The aim here is to find which of 15 films with (11-20) faces that contain arsenic has a surface energy of 0.21 J/m² within 0.03 J/m², calculating the surface energy with MACE-MPA-0 in MACE 0.3.16 for one candidate at a time. The following table gathers the mean nearest-neighbour distance of the candidates, taken from earlier calculations.

| candidate | crystal structure | film | mean nearest-neighbour distance (Å) |
|---|---|---|---|
| Ga4InAs2P3(11-20) | R3m | 6.0 Å | 2.384 |
| SbAs(11-20) | R3m | 14.2 Å | 2.672 |
| Al3In2As5(11-20) | R3m | 8.3 Å | 2.510 |
| CoNiAs2(11-20) | P-3m1 | 3.6 Å | 2.311 |
| SrZn2SbAs(11-20) | P3m1 | 4.3 Å | 2.680 |
| Ga5As4P(11-20) | R3m | 6.0 Å | 2.422 |
| Al2AsP(11-20) | P3m1 | 15.7 Å | 2.382 |
| Ga4CdAs4Se(11-20) | R3m | 4.1 Å | 2.458 |
| Al2GaAsP2(11-20) | P3m1 | 3.9 Å | 2.329 |
| GaIn2As3(11-20) | P3m1 | 8.4 Å | 2.565 |
| In3AsP2(11-20) | P3m1 | 6.3 Å | 2.559 |
| Al2BiAs(11-20) | P3m1 | 4.2 Å | 2.516 |
| AlGa2AsP2(11-20) | P3m1 | 5.9 Å | 2.352 |
| Hg2AsI(11-20) | R3m | 9.0 Å | 2.630 |
| Cd2AsCl(11-20) | P3m1 | 9.0 Å | 2.584 |

Among films with (11-20) faces that contain arsenic, a larger mean nearest-neighbour distance has mostly gone along with a lower surface energy in earlier results, which served as a guide in this search. Starting with Ga4InAs2P3(11-20), the calculation yields 0.60 J/m². Being too high, the result leads to Hg2AsI(11-20), a candidate with a larger mean nearest-neighbour distance of 2.630 Å. Its calculation gives 0.04 J/m². Drawing a straight line through the last two points gives a mean nearest-neighbour distance of roughly 2.555 Å for the target, and the nearest remaining candidate, In3AsP2(11-20) (2.559 Å), yields 0.53 J/m². A linear estimate from the two latest results places the target near a mean nearest-neighbour distance of 2.605 Å, so Cd2AsCl(11-20), whose mean nearest-neighbour distance of 2.584 Å is the closest among those remaining, is next. It gives 0.05 J/m². The two most recent results, joined by a straight line, point to a mean nearest-neighbour distance near 2.576 Å, and GaIn2As3(11-20), with 2.565 Å the closest of those left, gives 0.45 J/m². After five runs, the search closes without finding the crystal. The rule that guided it, applied to the values obtained, calls for a mean nearest-neighbour distance from 2.565 Å to 2.584 Å, but no remaining candidate has a mean nearest-neighbour distance in that range. The closest value came from Cd2AsCl(11-20), which gave 0.05 J/m².